Looking through crystals of space group P1 for a target formation energy

Using PBEsol in VASP, we search 11 crystals of space group P1 for one with a formation energy of −1.877 eV/atom, allowing a deviation of 0.100 eV/atom. Candidates are calculated one at a time. The mean nearest-neighbour distance of each candidate is known from earlier calculations and is listed below.

```
candidate	mean nearest-neighbour distance (Å)
Ag4SiGeS6	2.26
SiSnSe2S2	2.23
MgZnCd2TeS3	2.43
ZrCdAu6SeS5	2.38
ScTiInSiO7	1.78
W2MoTeO12	1.84
Mg3ZnSi2Ge2O12	1.75
Cs4H4Se3SO16	1.62
SiO2	1.62
Hg2GeSnAs3P	2.46
Cd4AsPCl2	2.51
```

We can narrow the search with a trend seen in earlier results for crystals of space group P1: those with a larger mean nearest-neighbour distance mostly also have a higher formation energy.

First, we calculate SiSnSe2S2. The result is −0.426 eV/atom. That is too high. Moving to a smaller mean nearest-neighbour distance, we take Mg3ZnSi2Ge2O12, whose mean nearest-neighbour distance is 1.75 Å. Its result is −2.422 eV/atom. From a linear estimate, a mean nearest-neighbour distance of about 1.88 Å should hit the target. Of the remaining crystals, W2MoTeO12 is closest at 1.84 Å, and its result is −1.822 eV/atom. That is close enough to −1.877 eV/atom, and the search among the crystals is complete.